Sought: the share of P replaced by As that gives ThP (CsCl type) a lattice parameter a of 3.5318 Å, within 0.0050 Å. All runs were made with PBEsol in the unnamed code. No settings other than 0, 25, 50, 75 and 100 % were considered in the calculations.

The value obtained in the first run, at 0 %, is 3.5075 Å. A value that was too low was obtained in the first run, which used one of the two extreme settings. The remaining candidates all lay on one side, and 50 % was taken next. The result was 3.5567 Å. By a linear estimate from the last two runs, the target lies at about 25 %. The run is made at the nearest available setting, 25 %, and gives 3.5326 Å. The deviation from the target is within the tolerance. The search was therefore closed.